# Which of the crystals of two elements has the maximum zone-centre phonon frequency without LO shift we are after?

Among 12 crystals of two elements, we calculate the maximum zone-centre phonon frequency without LO shift of one candidate at a time with PBE in GPAW 26.7.0, looking for one within 10 cm⁻¹ of 234 cm⁻¹. Earlier calculations already give the volume per atom of each candidate, as listed below.

```
candidate           volume per atom (Å³)
WC (zinc blende)                    13.0
FeCu3 (Cu3Au type)                  12.2
BN (wurtzite)                        6.0
LaMg3 (Fm-3m)                       26.4
NbW (CsCl type)                     16.9
Ge5Sn3 (P3m1)                       28.4
Ti2O (CdI2 type)                    12.3
VC (rock salt)                       9.1
Y3Ag2 (P4/mbm)                      26.2
TaN (WC type)                       10.9
SrSi2 (CdI2 type)                   23.8
CoGe (P2_13)                        12.5
```

Earlier results for crystals of two elements offer a useful guide: those with a larger volume per atom mostly have a lower maximum zone-centre phonon frequency without LO shift.

The first candidate is VC, with a maximum zone-centre phonon frequency without LO shift of 541 cm⁻¹. That is too high, so the next pick has a larger volume per atom: NbW, at 16.9 Å³. It gives 228 cm⁻¹. This is the crystal we were looking for.